# Setting the biaxial strain in the (0001) plane to match a wanted band gap for Ge3Sn3N8 (P-6)

At what biaxial strain in the (0001) plane does Ge3Sn3N8 (P-6) reach a band gap of 0.38 eV, to within 0.03 eV? To find out, we run PBE calculations in VASP at several settings. The set of settings that can be run is fixed to -2.4, -1.2, 0, +1.2 and +2.4 %.

Running at 0 % first, we obtain 0.56 eV. We are above the target, but one run does not give us a slope. At +1.2 %, the next run gives 0.39 eV. Since the value is within the tolerance, the workflow stops at this point.